**Finding the biaxial strain in its plane that gives ZrSnS4 (single layer) a chosen ionisation energy**

Target: an ionisation energy of 7.183 eV ± 0.008 eV for ZrSnS4 (single layer). Setting varied: biaxial strain in its plane. Method: HSE06@PBE, run in GPAW. All calculations use structures relaxed earlier with PBEsol. The accessible settings are limited to -0.5, 0, +0.5 and +1 %.

At +1 % the first run gives 7.199 eV.
An extreme setting was tried first, and its value is too high. The search therefore moves to the remaining side, starting with 0 %, which yields 7.118 eV.
The runs at 0 % and +1 % bracket the target. A run at +0.5 %, between them, gives 7.160 eV.
No setting meets the target. +0.5 % and +1 % are neighbours whose results bracket 7.183 eV, but neither lies within the tolerance. The closer is +1 %, with 7.199 eV. A straight line between the two reaches 7.183 eV at about +0.79 %.